Exercise: which of 12 crystals of space group Pbca has a formation energy of −0.545 eV/atom, within 0.100 eV/atom? The formation energy is calculated one candidate at a time with PBEsol in VASP 6.6.1.

Each candidate's mean atomic mass, known in advance, is given below.

```
candidate  mean atomic mass (u)
CdAs                      93.67
CdSb                     117.09
ZnSn                      92.04
NiP                       44.83
ZnBi                     137.18
NbAs2O6                   37.64
NbSb2O6                   48.05
HfO2                      70.16
ZrO2                      41.07
NbP2O6                    27.87
GeO2                      34.88
AuSn2                    144.80
```

In earlier results for crystals of space group Pbca, crystals with a higher mean atomic mass mostly have a higher formation energy. This rule, which applies to crystals of space group Pbca, directs the search. The first run concerns ZrO2 and gives −3.562 eV/atom. This is too low, so a crystal with a higher mean atomic mass is tried next: ZnBi, whose mean atomic mass is 137.18 u. It gives 0.139 eV/atom. The line through the two most recent results reaches the target near a mean atomic mass of 119.42 u. We take CdSb (117.09 u) and obtain −0.005 eV/atom. Drawing a straight line through the last two points gives a target mean atomic mass of about 41.75 u. The candidate closest to this is NiP, with 44.83 u. It yields −0.528 eV/atom. The search therefore ends with this crystal.